# Sc4AlGeC2 (P-6m2): strain along [0001] under uniaxial stress required for a specified density

For Sc4AlGeC2 (P-6m2), the strain along [0001] under uniaxial stress is varied until the density reaches 3.621 g/cm³ within 0.008 g/cm³. All runs use PBE in GPAW 26.7.0. The workflow accepts -3, -1.5, 0, +1.5 and +3 % as settings and no others.

At 0 %, the first run yields 3.663 g/cm³. +3 % is chosen next because the value is too high and stretching a crystal usually lowers its density. The calculation returns 3.586 g/cm³.

The linear estimate from the last two runs is about +1.6 %. The run at +1.5 %, the closest available setting, gives 3.624 g/cm³. This is within the tolerance of the target, and the search ends after three runs.